### Dependence of the mean nearest-neighbour distance of ZrPtSe3S (single layer) on biaxial strain in its plane

Target: a mean nearest-neighbour distance of 2.5024 Å ± 0.0005 Å for ZrPtSe3S (single layer). Setting varied: biaxial strain in its plane. Method: PBEsol in VASP 6.6.1. Runs are available only at -1.5, -0.75, 0, +0.75 and +1.5 %.

The search starts at 0 %, where the value is 2.5033 Å. Because stretching a crystal usually moves its atoms apart, a value that is too high calls for a move toward -0.75 %. That run gives 2.5009 Å. The search ends without a match. Results for -0.75 % and 0 %, adjacent settings, lie on either side of 2.5024 Å, both outside the tolerance. The nearest is 0 % at 2.5033 Å. Interpolating linearly gives about -0.28 %.